Target: a volume per atom of 14.97 Å³ for Cr2S3 (R-3), within 0.01 Å³. Setting varied: strain along [0001] under uniaxial stress. Method: LDA in the unnamed code. Keep in mind that the calculations are available at 0, +0.8, +1.6 and +2.4 % and at no other settings.

Run 1 is at +0.8 % and yields 14.88 Å³. The current value is too low, and stretching a crystal usually gives it more volume. This points to +1.6 % as the next setting. The run gives 14.93 Å³. From a linear estimate through the last two points, the target should be reached at roughly +2.24 %. Running at the nearest setting, +2.4 %, gives 14.97 Å³. That meets the target within the tolerance, which ends the search after three runs.

The table below lists all runs described above, in the order in which they were made.

| strain (%) | volume per atom (Å³) |
|---|---|
| 0.8 | 14.88 |
| 1.6 | 14.93 |
| 2.4 | 14.97 |